### Crystals of space group R-3m screened by degree of spin polarisation near the Fermi level

Here 15 crystals of space group R-3m are searched for a degree of spin polarisation near the Fermi level of 101 %, within 3 %. WC runs in SIESTA take them one after another. All crystals were relaxed with PBEsol first. The mean atomic mass is already known for every candidate:

| candidate | mean atomic mass (u) |
|---|---|
| FePt | 125.5 |
| FeNi | 57.3 |
| FePd | 81.1 |
| HfVO4 | 48.9 |
| FeNi3 | 58.0 |
| CoNi | 58.8 |
| Ni3Pd | 70.6 |
| CoPd6Pt | 111.6 |
| CoNi6Pt | 75.8 |
| FeCu | 59.7 |
| Co3Pd | 70.8 |
| Fe3Pd | 68.5 |
| Ni3Pd4 | 86.0 |
| Ru6GeSn | 99.7 |
| Ta4CrC5 | 83.6 |

Earlier results for crystals of space group R-3m show that a higher mean atomic mass mostly goes with a lower degree of spin polarisation near the Fermi level. This guides the choice.

FePt comes first, with a degree of spin polarisation near the Fermi level of 53 %. The last result is below the target, so the search moves to a lower mean atomic mass. Ni3Pd4, with 86.0 u, gives 71 %. To bring the value up, the next candidate has a lower mean atomic mass: FeCu (59.7 u). It returns 48 %. The result for FeCu moved away from the target, against the rule of thumb. Mean atomic mass is not all that counts. To bring the value up, the next candidate has a lower mean atomic mass: FeNi (57.3 u). It returns 64 %. Too low. A crystal with a lower mean atomic mass comes next: HfVO4, at 48.9 u. It gives 100 %. That matches 101 % within the tolerance, so this is the crystal.